On the pressure required for a given density of TaNb3N4 (R-3m)

This section seeks the pressure that brings the density of TaNb3N4 (R-3m) to 10.03 g/cm³ within 0.01 g/cm³, using a series of PET-MAD-S 1.6 calculations in UPET 0.3.1. The set of settings at which calculations were possible is limited to 0, 2.5, 5 and 7.5 GPa.

The search begins at 0 GPa, where the value obtained is 9.94 g/cm³. Given that the present result is too low, and given that pressure raises the density, the appropriate next setting is 5 GPa. It gives 10.13 g/cm³. The last two results, joined by a straight line, indicate a setting of about 2.4 GPa. The next run uses the closest available value, 2.5 GPa, and gives 10.04 g/cm³. The result is therefore within the tolerance, and the search concludes.